# Screening crystals that contain oxygen for a target density

Target density 6.316 g/cm³, tolerance 0.200 g/cm³, among 15 crystals that contain oxygen. Calculations one candidate at a time, MACE-MPA-0 in MACE. Each candidate's mean atomic mass is already available:

| candidate | structure | mean atomic mass (u) |
|---|---|---|
| ZrSiO4 | Pmmm | 30.55 |
| LaScTa2O8 | I-4 | 56.15 |
| TiO2 | Cmc2_1 | 26.62 |
| BaLaSn2O6 | R32 | 60.97 |
| GeSn3O8 | P2 | 46.40 |
| Mg2ZnHgO4 | P4/mmm | 47.32 |
| Ca2HfPbO6 | P4/mmm | 56.18 |
| CaMgCr4O8 | F-43m | 28.60 |
| TiSiO4 | Pmma | 23.32 |
| Ba3Ta2PbO9 | P6_3/mmc | 75.01 |
| La2VCrO6 | P4/mmm | 47.68 |
| Y3Sc2In3O12 | R3 | 44.65 |
| SiSn2PbO8 | I-4m2 | 50.06 |
| Y2AgAuO4 | P-6m2 | 68.33 |
| ZnCdGeO4 | Pmma | 44.92 |

Among crystals that contain oxygen, those with a higher mean atomic mass have mostly had a higher density in earlier results. The choice follows this trend.

Starting with Ba3Ta2PbO9, the density comes out as 7.180 g/cm³. Since the value is above the target, Y2AgAuO4 follows, with its lower mean atomic mass of 68.33 u. It gives 6.608 g/cm³. A linear estimate through the last two points gives a mean atomic mass of about 64.92 u. Candidate BaLaSn2O6 (60.97 u) is nearest and gives 6.852 g/cm³. The value for BaLaSn2O6 went the wrong way. The mean atomic mass is evidently not the only factor. A lower mean atomic mass should lower the result. Candidate Ca2HfPbO6 (56.18 u) gives 6.443 g/cm³. This crystal meets the target within tolerance, found after four runs. End of search.